Using PBEsol in the unnamed plane-wave code, I went through 13 films that contain aluminium one at a time to find one with an ionisation energy of 5.1 eV, allowing 0.1 eV. Values of band gap for all candidates were available from earlier calculations, as follows:

| candidate | crystal structure | film | band gap (eV) |
|---|---|---|---|
| AlInSbAs(11-20) | P3m1 | 6.5 Å | 0.69 |
| Al3In2Sb5(11-20) | R3m | 4.5 Å | 1.27 |
| Sc3AlN4(11-20) | R-3m | 6.2 Å | 1.03 |
| AlGa2In2As5(11-20) | R3m | 4.1 Å | 1.58 |
| Al4Sb3As(11-20) | R3m | 10.7 Å | 0.46 |
| AlBiO3(11-20) | R-3 | 10.1 Å | 2.56 |
| Al3In2P5(100) | Imm2 | 8.0 Å | 1.45 |
| Ga3AlAs4(11-20) | R3m | 4.0 Å | 1.59 |
| AlAgS2(11-20) | P3m1 | 12.2 Å | 1.49 |
| Al4GaAs5(010) | Cm | 8.0 Å | 1.03 |
| Sc2AlInN4(010) | Cm | 4.7 Å | 0.88 |
| AlInAs2(11-20) | R3m | 4.2 Å | 1.68 |
| Al2GaAsP2(010) | Imm2 | 5.9 Å | 0.24 |

In earlier results for films that contain aluminium, the ionisation energy was mostly higher when the band gap was larger, which I used to pick the next candidate.

The search began with Sc2AlInN4(010), for which I got 4.2 eV.

The result was below the target, so the next candidate needed a larger band gap. I chose Ga3AlAs4(11-20) (1.59 eV), which gave 5.3 eV.

A straight line through the last two results put the target at a band gap of about 1.46 eV. Of the crystals left, Al3In2P5(100) came nearest (1.45 eV), and it gave 5.6 eV.

The step to Al3In2P5(100) led away from the target, against expectation, so the band gap did not tell the whole story. The search continued. Since the value was too high, I went for Sc3AlN4(11-20), with a smaller band gap of 1.03 eV. It came out at 3.7 eV.

From a linear estimate based on the last two results, the target corresponded to a band gap of roughly 1.34 eV. The closest remaining candidate was Al3In2Sb5(11-20), at 1.27 eV, which gave 5.0 eV.

Since that was close enough to 5.1 eV, this crystal was the one sought.